Which biaxial strain in the (001) plane gives HfTiO4 (P2_12_12) a band gap of 2.63 eV, within 0.01 eV? This is found by calculation, with PBE in CP2K. No setting other than -3, -2, -1 and 0 % can be run.

At 0 %, the first calculation gives 2.55 eV.

The first run used the setting at one end of the range, and its value was too low. Only settings on one side remain, so -1 % is next. It gives 2.61 eV.

Still short of the target, so the search continues in the same direction to -3 %, giving 2.65 eV.

Drawing a straight line through the last two results puts the target near -2.0 %. At -2 %, the nearest available, the value is 2.63 eV.

That meets the target of 2.63 eV within the tolerance, so no further runs are needed.